# Searching point defects in crystals that contain sulfur for a wanted change in volume per atom

We have 8 point defects in crystals that contain sulfur. We want one with a change in volume per atom of 0.6 %, give or take 0.1 %. Each candidate is calculated in turn with r2SCAN+SOC in the unnamed code. For each candidate, earlier calculations provide the distance to the site's neighbours. These values are collected below.

\begin{tabular}{lrrr}
\hline
candidate & crystal structure & defect & mean distance to neighbours (Å) \\
\hline
AuPS4 & I-4 & Hg-doped, cell of 24 atoms & 2.5463 \\
CdS & zinc blende & Re-doped, cell of 32 atoms & 2.2927 \\
ZnAlPS & R3m & B-doped, cell of 64 atoms & 2.0341 \\
TiS & NiAs type & 4.17\% Se & 2.5493 \\
CdHgTeS & P-4m2 & 25\% Ga & 2.4994 \\
NbCu3S4 & P-43m & Ti-doped, cell of 32 atoms & 2.2700 \\
Cd3Hg2SeS4 & I-4m2 & Sb-doped, cell of 30 atoms & 2.6490 \\
Ag2S3 & Fdd2 & Cu-doped, cell of 30 atoms & 2.2309 \\
\hline
\end{tabular}

Earlier results for point defects in crystals that contain sulfur show a trend. Those with a larger distance to the site's neighbours mostly have a larger change in volume per atom. We use this to guide the choice.

The first candidate is Re-doped CdS. Its change in volume per atom comes out as −0.7 %.

Too low. The next choice is CdHgTeS with 25% Ga, whose distance to the site's neighbours is larger, at 2.4994 Å. Its result is −0.9 %.

CdHgTeS with 25% Ga did not behave as the rule of thumb predicts. Its result is further from the target. The distance to the site's neighbours is only part of the picture. We are below the target. We pick a crystal with a larger distance to the site's neighbours. That is Sb-doped Cd3Hg2SeS4, with 2.6490 Å, and it gives 2.0 %.

The linear estimate from the last two results is a distance to the site's neighbours of about 2.5768 Å. Among the remaining candidates, TiS with 4.17% Se is nearest, with 2.5493 Å. The result is 0.6 %.

This is the crystal we were looking for. Its result matches the target, 0.6 %.